At which biaxial strain in the (001) plane does the mean nearest-neighbour distance of Be2C (antifluorite) come to 1.904 Å, within 0.004 Å? We answer this with PBEsol runs in VASP. The setup allows runs at -3, -1.5, 0, +1.5 and +3 % and at no other settings.

We begin with −1.5 %, which yields 1.851 Å. We know that stretching a crystal usually moves its atoms apart. With the value too low, the next setting is 0 %, and it returns 1.869 Å. We fit a straight line to the last two runs, which hits the target near +2.9 %. The run at +3 %, closest to that, gives 1.905 Å. The value is close enough to 1.904 Å, so the search closes after three runs.

Here are the runs from this entry, in the order they ran.

```
strain (%),mean nearest-neighbour distance (Å)
-1.5,1.851
0,1.869
3,1.905
```